### Using the biaxial strain in the (0001) plane to reach a given mean nearest-neighbour distance for HfTi4Se10 (P-3m1)

The task is to find the biaxial strain in the (0001) plane at which HfTi4Se10 (P-3m1) has a mean nearest-neighbour distance of 2.5646 Å, within 0.0020 Å. The calculations are carried out with PBE+D3(BJ) in VASP 6.6.1. Calculations can only be run at the following settings: -2.4, -1.2, 0, +1.2 and +2.4 %.

At 0 %, the first calculation gives 2.5677 Å.

Our value is too high. It is known that stretching a crystal usually moves its atoms apart, so the search continues with -1.2 %. This gives 2.5595 Å. Although 2.5646 Å falls between the results for -1.2 % and 0 %, neither is close enough, and there is no setting between them to try. We therefore report 0 %, at 2.5677 Å, as the closest. Interpolating linearly between the two suggests the target would be reached at about -0.5 %.